Searching crystals that contain platinum for a given mean nearest-neighbour distance

Target: a mean nearest-neighbour distance of 2.736 Å, within 0.020 Å. Candidates: 11 crystals that contain platinum. Each is calculated in turn with rev-vdW-DF2, using CP2K.

Already known for every candidate is its mean atomic mass:

```
candidate	mean atomic mass (u)
PtSn2Se6 (P-3m1)	101
Ti2PdPtGe2 (P-4m2)	90
CaPt2 (cubic Laves)	143
PtMoTe4 (C2/m)	134
AgPt3 (Cu3Au type)	173
NbPtTe2Se2 (Pm)	117
LuPtBi (half-Heusler)	193
TaPtS4 (P2/m)	84
NiPtO4 (C2/m)	53
Pt3IrSi2Ge2 (Pm)	122
Nb5Pt3Si8 (Pm)	80
```

Guide: among crystals that contain platinum, earlier results link a higher mean atomic mass with a larger mean nearest-neighbour distance in most cases.

The search starts with CaPt2, which gives 2.870 Å.

The result is above the target. A lower mean atomic mass is needed, so Pt3IrSi2Ge2 (122 u) comes next and gives 2.446 Å.

By a straight line through the last two points, the target lies near a mean atomic mass of 136 u. PtMoTe4, with 134 u, comes closest and gives 2.747 Å.

That is the crystal we were looking for, found after three runs.